# Screening of crystals with the wurtzite structure that contain nitrogen by Young's modulus

Which of 9 crystals with the wurtzite structure that contain nitrogen has a Young's modulus of 147.93 GPa, within 9.00 GPa? The Young's modulus is calculated for one candidate at a time, with r2SCAN in the unnamed plane-wave code.

For each candidate, the volume per atom is already known from earlier calculations. The values are:

```
candidate	volume per atom (Å³)
TaN	12.9
InN	15.6
LaN	21.9
WN	11.7
NbN	13.1
AlN	10.4
PaN	18.4
AcN	25.0
GaN	11.4
```

Earlier results for crystals with the wurtzite structure that contain nitrogen show a trend. Those with a larger volume per atom mostly have a lower Young's modulus. This guides the choice of the next candidate.

First: PaN. Result: 113.34 GPa.

The value is too low, so the search moves to a smaller volume per atom. InN has 15.6 Å³, and its result is 149.49 GPa.

This is the crystal that was looked for. The search ends here.